Sought: a crystal among 13 crystals of four elements with a mean nearest-neighbour distance of 2.223 Å, to within 0.040 Å. Calculations use CHGNet 0.3.0+D3(BJ) in the chgnet package, one candidate after another.

Already available for each candidate is its mean atomic mass, as follows.

\begin{tabular}{lr}
\hline
candidate & mean atomic mass (u) \\
\hline
SrCaTi2O6 (Cmcm) & 31.9 \\
Sr2TiSnO6 (I4/m) & 43.8 \\
Cs2ScAgCl6 (P4/mmm) & 63.1 \\
ZrSnSe3S (P3m1) & 79.8 \\
Ba2CaWS6 (I4/m) & 69.1 \\
YAl2In2N5 (Cm) & 44.3 \\
Sr2NiWO6 (I4/m) & 51.4 \\
Li2TaSbO6 (R3) & 41.3 \\
Cs2InBiBr6 (Fm-3m) & 106.9 \\
Li2BeSiO4 (Pc) & 14.4 \\
Sr2ZrSnO6 (P4/mmm) & 48.1 \\
Al2GaAsP2 (P3m1) & 43.4 \\
Cs2InAuBr6 (Fm-3m) & 105.7 \\
\hline
\end{tabular}

The choice rests on earlier results for crystals of four elements, in which a higher mean atomic mass mostly comes with a larger mean nearest-neighbour distance.

Cs2InBiBr6 comes first. Its mean nearest-neighbour distance is 3.139 Å. That lies above the target. Choosing a lower mean atomic mass leads to Sr2ZrSnO6, at 48.1 u, which gives 2.229 Å. Its result matches the target of 2.223 Å within the tolerance, and the search stops after two runs.